The workflow varies the biaxial strain in the (0001) plane for PdPt (R-3m). It stops when the calculated volume per atom is within 0.03 Å³ of 15.32 Å³. All runs use PET-OMat-S in UPET. Calculations are restricted to the settings -3, -2, -1 and 0 %.

At 0 %, the first run gives 15.38 Å³. The value so far is too high. Since stretching a crystal usually gives it more volume, the next setting is taken from the side this points to. That setting is -1 %. It gives 15.23 Å³. The target of 15.32 Å³ lies between the results for -1 % and 0 %. These two settings are neighbours in the available range. Neither result is within the tolerance. The closest is 0 %, with 15.38 Å³. A straight line between the two results reaches the target at about -0.4 %.